The target is a maximum zone-centre phonon frequency without LO shift of 834 cm⁻¹ for SnSiO4 (Cmmm). A deviation of up to 3 cm⁻¹ is acceptable. We change the biaxial strain in the (001) plane and calculate with PBE in VASP 6.6.1. Keep in mind that only a few settings are available. They are -1.5, -0.75, 0, +0.75 and +1.5 %.

First we try 0 %. We obtain 802 cm⁻¹. The result is below the target. We do not yet know the direction to move. We try +1.5 % and get 773 cm⁻¹.

A linear estimate from the last two runs points to about -1.66 %. We cannot use that exact value. The closest setting is -1.5 %, and it gives 832 cm⁻¹. This value lies within the tolerance. The search ends after three runs.